The task is to find, among 13 crystals that contain phosphorus, a crystal with a volume per atom of 14.97 Å³, within 0.50 Å³. Candidates are calculated one at a time with LDA in SIESTA.

The table below gives the known mean atomic mass of each candidate.

<table>
<tr><th>candidate</th><th>mean atomic mass (u)</th></tr>
<tr><td>NbPO4 (Cmmm)</td><td>31.31</td></tr>
<tr><td>Si3Sn3P8 (Pm)</td><td>49.16</td></tr>
<tr><td>In4As2PN (Cm)</td><td>81.76</td></tr>
<tr><td>NaCaP (P-62m)</td><td>31.35</td></tr>
<tr><td>Ga5Sb2As2P (R3m)</td><td>77.30</td></tr>
<tr><td>ZnGaPS (R3m)</td><td>49.53</td></tr>
<tr><td>Al2PN (Cm)</td><td>24.74</td></tr>
<tr><td>GaP (R-3m)</td><td>50.35</td></tr>
<tr><td>Ga2Sb2As3P (Pm)</td><td>79.84</td></tr>
<tr><td>Al2GaP3 (P3m1)</td><td>36.10</td></tr>
<tr><td>Al2B2PN3 (Cm)</td><td>18.57</td></tr>
<tr><td>Al4AsPN2 (Imm2)</td><td>30.23</td></tr>
<tr><td>GaBPN (P-6m2)</td><td>31.38</td></tr>
</table>

As a guide, earlier data on crystals that contain phosphorus show that the volume per atom is mostly larger for those whose mean atomic mass is higher.

Candidate 1 is Ga5Sb2As2P, and the result is 24.20 Å³. Since the value exceeds the target, a crystal with a lower mean atomic mass is chosen next. This is Al2GaP3, at 36.10 u, which gives 20.16 Å³. The result is too high. The next candidate, Al2B2PN3, has a lower mean atomic mass (18.57 u) and gives 10.49 Å³. Linear estimation from the last two results places the target near a mean atomic mass of 26.69 u. The closest remaining candidate is Al2PN, at 24.74 u, which gives 14.49 Å³. The target of 14.97 Å³ is met by Al2PN, at 14.49 Å³. The search took four runs.